We look for the thickness of a film with (110) faces that brings the ionisation energy of InSb (zinc blende) to 4.637 eV, within 0.010 eV, using PBE+D3 calculations in SIESTA 5.4.2. We can compute the crystal only at 4.7, 7, 9.4 and 11.7 Å.

The first run, at 9.4 Å, gives 4.432 eV. Too low. To find the direction, we add a run at 4.7 Å and obtain 4.641 eV. The value falls inside the tolerance around the target, which ends the search after two runs.